**Finding the biaxial strain in the (0001) plane at which PdTe2 (CdI2 type) reaches a chosen density**

The question is at which biaxial strain in the (0001) plane the density of PdTe2 (CdI2 type) reaches 8.381 g/cm³, to within 0.009 g/cm³. We answer it by calculation with PBEsol in GPAW 26.7.0. It is worth stating the constraint explicitly: the only settings available for runs are -0.8, 0, +0.8 and +1.6 %.

The first calculation is done at 0 %. It gives 8.442 g/cm³. The value so far is too high. Since stretching a crystal usually lowers its density, the next setting should lie on the side this indicates, and so we take +1.6 %, which gives 8.329 g/cm³. From a linear estimate based on the last two runs, the target should lie near +0.86 %. The run at +0.8 %, as close as the settings allow, gives 8.385 g/cm³. This is within the tolerance, and the search is complete after three runs.